The aim is to find which of 12 crystals of four elements has a band gap of 0.283 eV, within 0.070 eV. The band gap is calculated for one candidate at a time with PBE in GPAW. Earlier calculations provide the formation energy of each candidate, as listed below.

```
candidate     structure  formation energy (eV/atom)
ZrSiGe2O8           P-1                      −2.187
SrSn2PbO6         Fm-3m                      −1.751
Al4Co2WMo          Pmm2                      −0.094
ZrHf2C2N           I4mm                      −1.260
CaNiSi2O6          C2/c                      −2.390
Cu2AuAsSe4        P-42m                      −0.068
Sn4TeSeS6            Cm                      −0.324
Na3Tl2Ag3Se4         Cm                      −0.509
SrCaLi2H6        P4/mmm                      −0.482
Mg2CdSbCl3       P4/mmm                      −1.032
ZnCdSn2O6            Cm                      −1.413
Hg3TeSeS           P3m1                      −0.182
```

The choice was guided by earlier results for crystals of four elements, among which those with a higher formation energy mostly have a smaller band gap. We start with Hg3TeSeS, which gives a band gap of 0.000 eV. This is too low, so a crystal with a lower formation energy is next: SrCaLi2H6, whose formation energy is −0.482 eV/atom. It gives 1.569 eV. The last two results give a linear estimate of about −0.236 eV/atom for the formation energy. Among the candidates left, Sn4TeSeS6 is closest with −0.324 eV/atom, and its result is 0.286 eV. This crystal is therefore the one the search was looking for.